This search seeks the pressure for which Al3NiPt (P3m1) has a change in volume per atom of -8.56 %, with a tolerance of 0.30 %. Each run is a PBEsol calculation performed in VASP. Calculations are available only at the following settings: 4, 8, 12 and 16 GPa.

The first run, at 12 GPa, gives -6.62 %. As the result exceeds the target and its dependence on the setting is not yet known, a second point is taken at 16 GPa, which gives -8.39 %. This agrees with the target of -8.56 % within the tolerance, and the search ends after two runs.